At which biaxial strain in the (001) plane does HfSiC2 (P-4m2) have a mean nearest-neighbour distance of 1.9837 Å, to within 0.0010 Å? We address this with PET-MAD-S 1.6 calculations in UPET. Calculations could be carried out at -2, -1, 0, +1 and +2 % and at no other settings.

At +1 %, the calculation yields 1.9894 Å.

The result so far is too high. It is known that stretching a crystal usually moves its atoms apart. The next run therefore uses -1 %. It gives 1.9786 Å.

A linear estimate from the last two points puts the target near -0.1 %. We run at 0 %, the closest setting available. The result is 1.9841 Å.

The result is within the tolerance. No further runs are needed.